Which of these 8 crystals of four elements has an effective electron mass of 0.462 mₑ, within 0.010 mₑ? I calculate the effective electron mass one candidate at a time, with PBE in VASP.

Known band gaps of the candidates, from earlier calculations:

```
candidate  structure  band gap (eV)
TaNbAg2O6       C2/c          2.209
YMg2PO6           Cc          3.650
HfGeSn2O8         Cm          1.806
CsLi2AuS2       C2/m          2.565
Si5GeSnC5         R3          1.603
Cs3SbAsI9       P3m1          1.560
LiZr2BiO6     P4/mmm          1.843
Mg2ZrTiO6     P4/mmm          1.016
```

I rely on a trend seen in earlier results for crystals of four elements: a larger band gap usually means a larger effective electron mass.

I begin with Mg2ZrTiO6 and get an effective electron mass of 0.269 mₑ.

Below target. The next choice is LiZr2BiO6, with a larger band gap of 1.843 eV, giving 0.458 mₑ.

This is the crystal I was looking for.